At what pressure does the mean nearest-neighbour distance of HfSi2N4 (Cc) reach 1.7526 Å, within 0.0007 Å? Calculations with PBEsol in VASP are used to answer this. The available runs are limited to the settings 0, 2, 4 and 6 GPa.

A first run at 2 GPa gives 1.7580 Å. Given that pressure usually brings the atoms closer together, a value that is too high points towards 6 GPa. The run at that setting gives 1.7514 Å. The target falls between the results at 2 GPa and 6 GPa. The setting 4 GPa lies between them, and there the result is 1.7548 Å. Settings 4 GPa and 6 GPa, which are neighbours, give results either side of 1.7526 Å, and neither lies within the tolerance, so no setting is found. The closest result is that of 6 GPa, namely 1.7514 Å. A straight-line estimate puts the target at about 5.3 GPa.